### A crystal with a set bulk modulus among crystals of space group Imm2

Search over 9 crystals of space group Imm2. Target bulk modulus: 66.0 GPa within 1.0 GPa. Each candidate is a separate PET-OMat-S+D3(BJ) calculation in UPET 0.3.1.

Table of volumes per atom, one per candidate, from earlier calculations:

```
candidate    volume per atom (Å³)
Al5AsP4                      20.7
Zn2HgSe2S                    23.6
Lu3NiPt2Bi3                  22.9
AlGa4In2Sb7                  30.6
Si2Ge3Sn                     23.5
Al2InSbP2                    24.3
In5AsP4                      26.1
Al2In5As6P                   26.3
Ga5AsP4                      20.7
```

Earlier results for crystals of space group Imm2 show a trend. Those with a larger volume per atom mostly have a lower bulk modulus. This guides the choice of the next candidate. Candidate 1 is Al2In5As6P. The calculated bulk modulus is 60.0 GPa. Too low. So the next pick has a smaller volume per atom. Al2InSbP2, with 24.3 Å³, gives 66.8 GPa. This is the crystal the search was for. The search ends.